Screening films with (100) faces for a target density of states near the Fermi level

Which of 11 films with (100) faces has a density of states near the Fermi level of 1.5 states/eV per atom, within 0.1 states/eV per atom? Runs with PBE in Quantum ESPRESSO test one candidate at a time. Table: mean nearest-neighbour distance for each candidate, from earlier calculations.

```
candidate	crystal structure	film	mean nearest-neighbour distance (Å)
ZrTe(100)	Pnma	3.7 Å	2.90
TiNbO4(100)	Cmmm	10.0 Å	1.93
Sr2CuO3(100)	Immm	3.6 Å	2.08
WO2(100)	rutile	5.0 Å	1.96
Ni4ReMo(100)	C2/m	7.6 Å	2.51
TiTa2W3(100)	P2/m	8.4 Å	2.65
CoAuSi2(100)	Pmn2_1	3.5 Å	2.24
MnAlGe(100)	P4/nmm	9.7 Å	2.51
ZrBrCl(100)	P4/nmm	7.0 Å	2.61
RuW2Mo2(100)	–	13 Å, Ru at the surface	2.61
TiPd(100)	Pmma	11.5 Å	2.69
```

Earlier results for films with (100) faces show a trend. Those with a larger mean nearest-neighbour distance mostly have a higher density of states near the Fermi level. This guides the choice of candidates.

The first candidate, Ni4ReMo(100), gives 1.1 states/eV per atom.

Below the target. Next candidate: TiPd(100), with a larger mean nearest-neighbour distance of 2.69 Å. Result: 1.5 states/eV per atom.

This crystal is the one sought. The search ends.